# Finding the biaxial strain in the (0001) plane that gives YTaCu8Ag2 (R3m) a target density

Goal: a density of 9.59 g/cm³ (tolerance 0.02 g/cm³) for YTaCu8Ag2 (R3m), by adjusting the biaxial strain in the (0001) plane. Method: PBE in GPAW. Only the settings -2, -1, 0, +1 and +2 % are open to me for calculations.

I started at 0 % and obtained 9.47 g/cm³.

So far the result is too low. It is known that stretching a crystal usually lowers its density. On that basis I continued with -1 %, which gave 9.58 g/cm³. The result lies within the tolerance of the target, so no further runs are needed.